At which biaxial strain in the (0001) plane does the strain normal to the plane of In4AsP3 (R3m) reach 0.6 %, within 0.1 %? You answer this with PBE+D3(BJ) calculations in CP2K. For this task, you pick your runs from -2, -1, +1 and +2 % and from nothing else.

Run one uses −2 % and returns 1.2 %. The current value is too high. From physics we know that a crystal that is stretched in a plane usually gets thinner across it, so −1 % is the sensible next choice. It yields 0.6 %. With this result the search is complete.